## Search among crystals of space group P4/mmm that contain copper by elastic constant C12

Calculations with PBEsol in the unnamed code are made, candidate by candidate, to find which of 9 crystals of space group P4/mmm that contain copper reaches an elastic constant C12 of 121 GPa within 1 GPa.

Listed below is the volume per atom of every candidate, as known from earlier calculations.

```
candidate,volume per atom (Å³)
Al3Cu2Ag,14.1
InCuAu2,16.6
InCuSn2,22.2
Hf2AlCu,17.1
Al5FeCu4,12.5
Ti3AlCu2,14.4
TiCuRu2,13.2
Al2CuPt,13.7
AlNiCu2,11.5
```

Among crystals of space group P4/mmm that contain copper, a larger volume per atom has mostly gone with a lower elastic constant C12 in earlier results. The choice of candidate is guided by this.

The first candidate is Hf2AlCu, with a calculated elastic constant C12 of 91 GPa.

With the result too low, Al2CuPt is calculated next, as its volume per atom of 13.7 Å³ is smaller. The value obtained is 86 GPa.

For Al2CuPt, the result departs from the target, against the expected tendency. This shows that more than the volume per atom is involved. The search proceeds. As the last value lies below the target, Al5FeCu4, with a smaller volume per atom of 12.5 Å³, follows. It yields 121 GPa.

The crystal sought is thereby found, and no further candidates are examined.